**Finding the pressure at which GaBP2 (P3m1) has the desired minimum direct gap**

Runs with HSE06@PBE in GPAW 26.7.0 were used to locate the pressure at which the minimum direct gap of GaBP2 (P3m1) equals 1.88 eV to within 0.01 eV. These runs start from structures that had already been relaxed with PBEsol. The set of possible settings is fixed: 0, 1.5, 3 and 6 GPa.

A first calculation at 0 GPa returns 1.85 eV. The first result, taken at the outermost setting, was under the target. The search can only move one way from there, so 1.5 GPa followed, giving 1.88 eV. With this result inside the tolerance, the search is complete after two runs.